The aim is the strain along [100] under uniaxial stress giving Cd6TeSe2S3 (Cm) a volume per atom of 27.24 Å³, within 0.01 Å³, found by Stillinger-Weber calculations in LAMMPS 22 Jul 2025. The runs are restricted to -1, -0.5, 0, +0.5 and +1 %.

Initially, at 0 %, the value is 27.17 Å³. The value so far is too low. Since stretching a crystal usually gives it more volume, the next run uses +1 %, which gives 27.31 Å³.

A linear estimate places the target at about +0.50 %. The run at the nearest setting, +0.5 %, yields 27.24 Å³. This meets the target within the tolerance and concludes the search.